## Finding the number of layers that gives GeS (Pnma) a target minimum direct gap

At which number of layers does the minimum direct gap of GeS (Pnma) come to 1.67 eV, within 0.02 eV? To answer this, vdW-DF-cx calculations are run in VASP at several settings. The crystal structures used here were relaxed beforehand with rev-vdW-DF2. Calculations are possible at 1, 2, 3 and 4 layers. Settings in between these values are not covered.

At 3 layers, the first calculation gives 1.34 eV. The value is too low. Since one run alone does not tell which direction raises it, a second run follows at 4 layers, giving 1.29 eV. Since the value moved further from the target, the direction is reversed and the next run is at 1 layer. The result is 1.66 eV. This value matches 1.67 eV within the tolerance, which ends the search.